Finding the pressure at which MgZnO2 (P3m1) reaches a target density

For MgZnO2 (P3m1), which pressure brings the density to 4.430 g/cm³, within 0.020 g/cm³? We calculate it with PBE+D3, using SIESTA 5.4.2. Any run has to use one of 0, 2.5, 5, 7.5 and 10 GPa. Settings in between are not available.

We start at 0 GPa and get 4.140 g/cm³. We are too low at the moment. We know that pressure raises the density. That points to 5 GPa, which gives 4.300 g/cm³. From the last two runs, a straight line gives about 9.1 GPa. Closest available is 10 GPa, which gives 4.442 g/cm³. So 10 GPa does it, giving 4.442 g/cm³. In total we needed three runs.